The question addressed here is what thickness of a film with (100) faces gives NbAsP (C2/m) a density of states near the Fermi level of 0.269 states/eV per atom, allowing a deviation of 0.006 states/eV per atom. It is answered by calculations with r2SCAN in GPAW. Results can be obtained at 4, 7.9, 11.9 and 15.8 Å, but not at intermediate or further settings.

A first calculation at 11.9 Å gives a value of 0.254 states/eV per atom. This is below the target. Since a single run does not show which direction to take, a second run is made at 7.9 Å, giving 0.269 states/eV per atom. The result is within the tolerance, so no further runs are needed. The search required two runs in total.